The question is which of 10 crystals that contain indium has a Young's modulus of 199.7 GPa, within 7.0 GPa. The Young's modulus is calculated for one candidate at a time with SevenNet-l3i5 in SevenNet. Values of the formation energy from earlier calculations are available for all candidates and are collected below.

| candidate | structure | formation energy (eV/atom) |
|---|---|---|
| In8PN7 | Cm | 0.0803 |
| AlGa2InSb2As2 | Cm | -0.2366 |
| Ca2In2O5 | Pmm2 | -2.0861 |
| Sc4AlGa3In2N10 | Cm | -0.8088 |
| Al2GaIn5Sb5P3 | Pm | -0.1814 |
| AlIn3Bi4 | P-43m | 0.0326 |
| YInN2 | R-3m | -0.7706 |
| Y4In3Cu | Im-3m | -0.4239 |
| InAgO | P4/mmm | -0.2264 |
| AlInAsP | P3m1 | -0.3804 |

For crystals that contain indium, the Young's modulus is mostly lower where the formation energy is higher, according to earlier results. This relation informs the selection.

The search starts with In8PN7, for which the calculation gives 107.7 GPa. This is below the target, so a crystal with a lower formation energy is taken next. The choice is Sc4AlGa3In2N10, whose formation energy is -0.8088 eV/atom, and it gives 212.9 GPa. On a linear estimate from the last two results, the target corresponds to a formation energy of about -0.6972 eV/atom. The nearest remaining candidate is YInN2, with -0.7706 eV/atom. It gives 197.7 GPa. This lies within the tolerance, and the crystal is accordingly the one being looked for.